Matching a required volume per atom within crystals of space group R-3

The target is a volume per atom of 9.82 Å³, with a tolerance of 0.20 Å³, among 13 crystals of space group R-3. Each candidate is calculated separately with PBE+U in VASP 6.6.1. For each candidate the mean atomic mass is already available, as listed here.

```json
[
  {"candidate": "FeAg2C2O6", "mean atomic mass (u)": 36},
  {"candidate": "Gd6AuPd7", "mean atomic mass (u)": 135},
  {"candidate": "Ca6Cr3RhO12", "mean atomic mass (u)": 31},
  {"candidate": "LiVC2O6", "mean atomic mass (u)": 18},
  {"candidate": "Ni3PdF8", "mean atomic mass (u)": 36},
  {"candidate": "Mn7CoO12", "mean atomic mass (u)": 32},
  {"candidate": "Na6Mn7O14", "mean atomic mass (u)": 28},
  {"candidate": "CaCrB2O6", "mean atomic mass (u)": 21},
  {"candidate": "CaNiC2O6", "mean atomic mass (u)": 22},
  {"candidate": "RbV3O6F", "mean atomic mass (u)": 32},
  {"candidate": "NaTi2Cr6O13", "mean atomic mass (u)": 29},
  {"candidate": "NdNi6AgO8", "mean atomic mass (u)": 46},
  {"candidate": "NaFeAsO4", "mean atomic mass (u)": 31}
]
```

The choice follows a trend seen in earlier results for crystals of space group R-3: those with a higher mean atomic mass mostly have a larger volume per atom as well.

First up is Ni3PdF8. Its volume per atom comes out at 11.13 Å³.

The last result lies above the target. Going to a lower mean atomic mass, the choice is CaNiC2O6 with 22 u, giving 10.86 Å³.

That is too high, so the next pick has a lower mean atomic mass: LiVC2O6, with 18 u. It gives 9.70 Å³.

That matches the target within the tolerance, so the search stops with this crystal.